### Screening crystals of space group P-3m1 by maximum zone-centre phonon frequency without LO shift

Among 11 crystals of space group P-3m1, I search for a maximum zone-centre phonon frequency without LO shift of 242.4 cm⁻¹ within 20.0 cm⁻¹, using PET-OMat-S in UPET 0.3.1 for one candidate after another. Earlier calculations provide the bulk modulus for each candidate, as follows.

<table>
<tr><th>candidate</th><th>bulk modulus (GPa)</th></tr>
<tr><td>Nb2SiN3</td><td>280</td></tr>
<tr><td>Sr3SeS2</td><td>45</td></tr>
<tr><td>Zr3Al2W3C4</td><td>180</td></tr>
<tr><td>TiAl2Ni3</td><td>159</td></tr>
<tr><td>Al6Cu2Ru</td><td>100</td></tr>
<tr><td>CoNi2</td><td>194</td></tr>
<tr><td>HfTi2CN2</td><td>247</td></tr>
<tr><td>Mg2SnS3</td><td>64</td></tr>
<tr><td>ZrHfMoN3</td><td>257</td></tr>
<tr><td>TiCrSb2</td><td>77</td></tr>
<tr><td>Co2IrSi6</td><td>142</td></tr>
</table>

I chose candidates with this in mind: among crystals of space group P-3m1, earlier results show that the maximum zone-centre phonon frequency without LO shift is mostly higher where the bulk modulus is higher.

The first candidate is TiAl2Ni3, with a maximum zone-centre phonon frequency without LO shift of 313.9 cm⁻¹.

That is too high, so I take a crystal with a lower bulk modulus next: Co2IrSi6, with 142 GPa. It gives 360.5 cm⁻¹.

Contrary to the rule of thumb, Co2IrSi6 took the value further from the target. The bulk modulus clearly does not decide everything, and I go on. Since the value is above the target, I choose TiCrSb2, whose bulk modulus is lower at 77 GPa. Its result is 237.9 cm⁻¹.

This crystal meets the target of 242.4 cm⁻¹, which ends the search.